Dependence of the minimum direct gap of ZrSe2 (R-3m) on biaxial strain in the (0001) plane

This search determines the biaxial strain in the (0001) plane that brings the minimum direct gap of ZrSe2 (R-3m) to 1.792 eV (tolerance 0.005 eV). Each run is an HSE06+D3 calculation in VASP. Runs are available only at -1.5, -0.75, 0, +0.75 and +1.5 %.

We begin at 0 % and obtain 1.851 eV. The value exceeds the target. With a single point the direction is unknown, so the next run is at −0.75 %, giving 1.825 eV. A linear estimate from the last two runs puts the target near −1.70 %. The closest setting available is −1.5 %, and it yields 1.795 eV. The value falls inside the tolerance, and the search ends here.